We ask which of 10 crystals of space group I4mm has a mean nearest-neighbour distance of 2.55 Å, within 0.03 Å. The mean nearest-neighbour distance is calculated with SevenNet-l3i5 in SevenNet, one candidate at a time.

The following table gives the mean atomic mass, already available for all candidates.

<table>
<tr><th>candidate</th><th>mean atomic mass (u)</th></tr>
<tr><td>AlAgPtRu2</td><td>106</td></tr>
<tr><td>GaIn4As4P</td><td>86</td></tr>
<tr><td>Sr3NbGaO7</td><td>45</td></tr>
<tr><td>Cs2SiCl5F</td><td>54</td></tr>
<tr><td>Al4CoNiAg2</td><td>55</td></tr>
<tr><td>YGaInN3</td><td>53</td></tr>
<tr><td>Zr2NbCN2</td><td>53</td></tr>
<tr><td>GeSn4Te3S2</td><td>99</td></tr>
<tr><td>ZrWO5</td><td>51</td></tr>
<tr><td>TaNb3Ge4Sn2Sb2</td><td>103</td></tr>
</table>

Earlier results give a useful pointer here: among crystals of space group I4mm, those with a higher mean atomic mass tend, in most cases, to have a larger mean nearest-neighbour distance as well.

Starting with Cs2SiCl5F, we obtain a mean nearest-neighbour distance of 2.43 Å.

As the value is too low, the next candidate should have a higher mean atomic mass. For Al4CoNiAg2, with 55 u, the calculation gives 2.57 Å.

This crystal is therefore the one being looked for, and the search stops.